### Matching a wanted volume per atom among crystals that contain tungsten

To find a volume per atom of 14.17 Å³, within 0.20 Å³, among 11 crystals that contain tungsten, we calculate the volume per atom of single candidates in turn, with PBEsol in GPAW 26.7.0.

Each candidate's mean atomic mass is already available. The table below collects these values.

| candidate | structure | mean atomic mass (u) |
|---|---|---|
| Ta3VWC5 | Imm2 | 83.8 |
| Ti2TaAl2W3 | C2 | 110.3 |
| Sr4Fe3WO12 | P4/mmm | 44.7 |
| AlCo2W | P4/mmm | 82.2 |
| TiW2 | I4/mmm | 138.5 |
| Hf2W2PbS6 | P4/mmm | 102.2 |
| ZrNbWC3 | P3m1 | 67.3 |
| HfW3Si5 | Cm | 96.7 |
| Ir3W | P6_3/mmc | 190.1 |
| Al5RhW2 | P4/mmm | 75.7 |
| WSiGe | P4/mmm | 94.9 |

We let earlier results for crystals that contain tungsten guide the choice. In those, a higher mean atomic mass mostly came with a larger volume per atom. We begin with Hf2W2PbS6, for which the calculation gives 19.25 Å³. Since we are above the target, we choose a crystal with a lower mean atomic mass. Sr4Fe3WO12, at 44.7 u, gives 11.65 Å³. By a straight-line estimate, we want a mean atomic mass of about 63.8 u. The remaining candidate closest to this is ZrNbWC3, at 67.3 u, and it gives 11.18 Å³. For ZrNbWC3, the result went the wrong way despite the rule of thumb. Clearly the mean atomic mass does not decide everything, and the search goes on. Since we are below the target, we choose a crystal with a higher mean atomic mass. HfW3Si5, at 96.7 u, gives 14.72 Å³. A straight line through the last two results puts the target at a mean atomic mass of about 92.1 u. Among the crystals left, WSiGe comes nearest, with 94.9 u, and it gives 14.17 Å³. This crystal meets the requirement, which completes the search.